# Crystals of four elements: finding a crystal by its density

Which of these 13 crystals of four elements reaches a density of 3.527 g/cm³? A miss of up to 0.200 g/cm³ is allowed. We compute the density of one candidate after another, using PBE in Quantum ESPRESSO. The known values of mean atomic mass for the candidates are as follows.

\begin{tabular}{lrr}
\hline
candidate & structure & mean atomic mass (u) \\
\hline
TiAl2BiO6 & R3 & 40.7 \\
ZrInCN & P4/mmm & 58.0 \\
K2FeCuF6 & P4/mmm & 31.2 \\
YScIn2O6 & P-3m1 & 45.9 \\
Cs2Na2TeS & P2\_1/m & 78.6 \\
TiAlCoIr & Pmmm & 81.5 \\
NaCu4SO3 & P3m1 & 39.7 \\
Ag6AsNO8 & P23 & 54.0 \\
HfTiGe2O8 & C222 & 41.6 \\
NiPdSiGe & Pm & 66.5 \\
AlGaCu2O4 & P-3m1 & 36.0 \\
Sr3HfMoO7 & I4mm & 54.1 \\
Sr2RuSnO6 & P4/mmm & 49.1 \\
\hline
\end{tabular}

We use a rule from earlier results for crystals of four elements. A higher mean atomic mass usually comes with a higher density. This guides the choice. Start with Sr2RuSnO6. The calculated density is 6.177 g/cm³. That is too high. So we pick a crystal with a lower mean atomic mass: K2FeCuF6, whose mean atomic mass is 31.2 u. It gives 3.540 g/cm³. K2FeCuF6 meets the target with 3.540 g/cm³. The search took two runs.